The task: find the strain along [11-20] under uniaxial stress at which Cd3HgS4 (P3m1) has a volume per atom of 25.547 Å³, within 0.008 Å³. We use MACE-MPA-0+D3(BJ) in MACE for each run. Only a fixed set of settings can be run: -2, -1, 0, +1 and +2 %.

First run: at +2 %, we get 25.587 Å³. With the value too high, we look to what we know: stretching a crystal usually gives it more volume. This points to +1 %, which gives 25.561 Å³. Draw a straight line through the last two results. It hits the target near +0.5 %. We run at 0 %, the closest setting we have, and get 25.523 Å³. Here the search ends without a match. Between the neighbouring settings 0 % and +1 %, the results bracket 25.547 Å³. Neither is close enough. The closer one is +1 %, at 25.561 Å³. A straight-line estimate puts the target at roughly +0.6 %.